## Finding the biaxial strain in the (100) plane that gives ZnCdSi2As4 (I-4) a target minimum direct gap

The study seeks the biaxial strain in the (100) plane at which ZnCdSi2As4 (I-4) has a minimum direct gap of 0.635 eV, within 0.010 eV. We run PBEsol in the unnamed plane-wave code to find it. Runs are available at -1, 0, +1 and +2 % and at no other setting.

The search begins at 0 %, which gives 0.833 eV.

The value lies above the target. With only one run, the direction is unclear, so a second run at +1 % follows and gives 0.781 eV.

The value moves toward the target without reaching it, so the next run goes further, to +2 %, and yields 0.636 eV.

This is within the tolerance, so the search ends.

We collect all runs in the following table, in the order in which they are made.

```
strain (%)  minimum direct gap (eV)
0                             0.833
1                             0.781
2                             0.636
```